At which biaxial strain in the (10-10) plane does the in-plane stress of Ti4W5 (P-3m1) come to 2.7 GPa, within 0.6 GPa? Calculations with PBEsol, run in the unnamed code, are used to answer this. Only the settings -2, -1, +1 and +2 % can be used for runs.

A first run at -2 % gives -6.2 GPa. So far the result is too low. It is known that more stretching needs more tensile stress. The next setting was therefore +1 %, which gave 2.5 GPa. This is close enough to the target. The search was completed in two runs.